Which biaxial strain in the (0001) plane gives the wanted volume per atom for BiTeCl (P6_3mc)

For BiTeCl (P6_3mc), I need the biaxial strain in the (0001) plane that brings the volume per atom to 32.740 Å³, within 0.050 Å³. The runs use r2SCAN+D3(BJ) in GPAW. I can only run the calculation at -0.8, 0, +0.8 and +1.6 %.

Starting point 0 %. Result: 32.867 Å³. I need to correct a value that is too high. Given that stretching a crystal usually gives it more volume, the setting to try is -0.8 %. It yields 32.626 Å³. The results for -0.8 % and 0 % lie on either side of 32.740 Å³, and these two settings are neighbours. Both are outside the tolerance, so the search stops here. -0.8 % comes closest, with 32.626 Å³. A linear estimate gives -0.42 % for the target.